**Data on Zr9Pd11 (I4/m): lattice parameter c versus pressure**

Calculations with PBEsol in VASP were used to determine at which pressure the lattice parameter c of Zr9Pd11 (I4/m) comes to 6.75 Å, within 0.01 Å. Runs are available at 0, 4, 8 and 16 GPa and at no other settings, which means the setting in question can only be one of these.

The initial run is made at 16 GPa and gives 6.62 Å. It is known that pressure usually shortens the lattice parameters. With the current value too low, this pointed the search toward 8 GPa, and the run there gave 6.67 Å. The last step went in the right direction but not far enough, so the next run goes further, to 4 GPa, and gives 6.71 Å. A linear estimate from the last two results places the target near 0.0 GPa. The closest setting available is 0 GPa, where the value is 6.76 Å. The result is within the tolerance of the target, which concludes the search.